## Identifying a crystal with a given elastic constant C33 among crystals that contain gallium

Among 13 crystals that contain gallium, we look for an elastic constant C33 of 210.8 GPa, allowing a tolerance of 10.0 GPa. The elastic constant C33 is computed with PBE in VASP, one candidate at a time. The table below lists the mean nearest-neighbour distance of the candidates, as obtained in earlier calculations.

```
candidate    structure  mean nearest-neighbour distance (Å)
YGa2N3           P-3m1                               2.2279
Ga2InP3           P3m1                               2.4098
LaYGa2O6         P-3m1                               2.0201
LuGaO3             R3c                               2.0117
Al3Ga2InSb6       P31m                               2.7054
Cs2GaAgCl6       P-3m1                               2.7066
Ga2CdTe4           I-4                               2.7011
GaInSb2           P3m1                               2.7447
AlGa3Sb4         P-4m2                               2.6919
Al3GaSb3As         R3m                               2.6127
AlGa4P5            I-4                               2.3815
Al2GaAs2P        I-4m2                               2.4400
GaInCu2O4        P-3m1                               1.9271
```

For crystals that contain gallium, earlier results indicate that the elastic constant C33 is mostly lower when the mean nearest-neighbour distance is larger. The search makes use of this. We start with Al3Ga2InSb6, which gives 97.6 GPa. Since the result is too low, the next candidate should have a smaller mean nearest-neighbour distance. We choose Ga2InP3, with 2.4098 Å, and obtain 146.8 GPa. The last two results define a straight line that reaches the target at a mean nearest-neighbour distance of about 2.0253 Å. The nearest candidate still available is LaYGa2O6, with 2.0201 Å, and its result is 216.3 GPa. This value agrees with the target of 210.8 GPa within the tolerance, so this crystal is the one looked for.